For 12 crystals of three elements, the effective hole mass is computed one by one with LAK using VASP, until a value of 1.94 mₑ within 0.05 mₑ is found. Structural relaxation was carried out in advance with r2SCAN+rVV10.

In the following table, the band gap known from earlier calculations is shown for each candidate.

```
candidate        band gap (eV)
HfPdS4 (P2/m)              0.6
GaB2N3 (Fmm2)              3.5
GeSb2Se4 (R3m)             0.3
InB2N3 (Fmm2)              2.7
ScB2N3 (Fmm2)              1.4
GeSeS (P6_3mc)             0.4
PbHCl2 (P2_1/c)            1.1
GaBN2 (Amm2)               3.3
WMoTe4 (P-6m2)             0.9
GeSb2S4 (R3m)              0.4
AlGa2N3 (Fmm2)             1.9
SnHCl2 (P2_1/c)            3.9
```

The choice is guided by earlier results for crystals of three elements, in which the effective hole mass is mostly larger where the band gap is larger.

Starting with GeSb2Se4, the result is 0.75 mₑ. The value falls short of the target. Next, GaBN2 is chosen for its larger band gap (3.3 eV), and 1.93 mₑ is obtained. The search is ended here, since this crystal is the one sought. It was found after two runs.